**The transverse speed of sound of LiF (rock salt) as a function of share of Li replaced by Na**

Calculations with PBEsol, run in VASP 6.6.1, were set up to find the share of Li replaced by Na at which the transverse speed of sound of LiF (rock salt) reached 3.4 km/s, give or take 0.1 km/s. Only a fixed set of settings was available for the simulations: 0, 25, 75 and 100 %.

At 75 %, the starting point, the result was 3.6 km/s. That was too high, and a single run could not show which way to go, so a second run followed at 0 %. It gave 4.5 km/s. A linear estimate from the last two runs put the target near 92 %, so the run was made at 100 %, the closest setting available. It gave 3.4 km/s. The value was within the tolerance of the target, which ended the search after three runs.